# Which uniaxial strain along z gives SnO2 (rutile) the wanted energy above the undeformed crystal

Finding the uniaxial strain along z at which the energy above the undeformed crystal of SnO2 (rutile) is 5.3 meV/atom, within 0.7 meV/atom, took several LDA calculations in the unnamed plane-wave code, which I describe below. The settings open to us are -3, -2.4, -1.8, -1.2 and -0.6 %, and no other values can be run.

To begin with I tried -2.4 %, which gave 9.7 meV/atom. The value so far was too high, and since the energy rises as the crystal is deformed further, the next setting had to lie on the side that corrects this. I chose -1.2 %, which gave 2.3 meV/atom. I then tried -1.8 %, between -2.4 % and -1.2 %, since the target lies between the results at those two settings. The result was 5.4 meV/atom. Since this lies within the tolerance, the search was complete after three runs.